At what strain along [001] under uniaxial stress does the minimum direct gap of C (diamond) come to 6.7 eV, within 0.1 eV? Calculations with HSE06@PBE in GPAW will settle this. Before these calculations, the structures had been relaxed with a different method, PBE. It is worth stating the constraint explicitly: the only settings available for runs are -3, -2, -1 and 0 %.

We begin at −2 % and obtain 6.5 eV.

The result lies below the target, and one run alone does not tell us the direction. At 0 % we get 6.9 eV.

The straight line through the two most recent results crosses the target close to −1.0 %. So we run at −1 %, the nearest setting, and get 6.7 eV.

The result is close enough to the target of 6.7 eV, and no further runs are needed.